**Adjusting the biaxial strain in the (001) plane to set the density of ZrSi2SnO8 (Immm)**

Using LAMMPS 22 Jul 2025 with rigid-ion Morse, we search for the biaxial strain in the (001) plane at which the density of ZrSi2SnO8 (Immm) comes to 5.55 g/cm³ within 0.02 g/cm³. The choice is restricted to the settings -4.5, -3, -1.5 and 0 %, since runs are possible at these values only.

The search begins at 0 %, with a result of 5.29 g/cm³. It is well established that stretching a crystal usually lowers its density. With the current value too low, the sensible next choice is −3 %, and it yields 5.56 g/cm³. This is close enough to the target of 5.55 g/cm³, within the tolerance, and the search ends after two runs.